A search for a set Young's modulus across crystals that contain carbon

We search 10 crystals that contain carbon for a Young's modulus of 339 GPa within 20 GPa, running PBEsol in the unnamed plane-wave code on one candidate after another.

Earlier calculations give the formation energy of each candidate, as listed below.

```
candidate,structure,formation energy (eV/atom)
Ge3C,P-3m1,0.54
TiZnCo6C2,P4/mmm,-0.21
MoC,WC type,-0.23
SnC,wurtzite,0.75
Nb2SnC,P6_3/mmc,-0.54
Nb2C,CdI2 type,-0.55
V2AlC,R3m,-0.57
TaWCN,Pmm2,-0.75
Nb3P2C,R32,-0.62
Nb3CN2,Amm2,-0.97
```

Within crystals that contain carbon, a higher formation energy mostly means a lower Young's modulus, as earlier results show. This trend steers the selection.

The search begins with Nb2SnC. Its Young's modulus comes out at 235 GPa.

Below target. Next comes TaWCN, with a lower formation energy (−0.75 eV/atom), and the result is 662 GPa.

A straight line through the last two results puts the target at a formation energy of about −0.59 eV/atom. The closest remaining candidate is V2AlC, at −0.57 eV/atom, and it gives 333 GPa.

That result matches the target within the tolerance, and this crystal is the one the search looks for.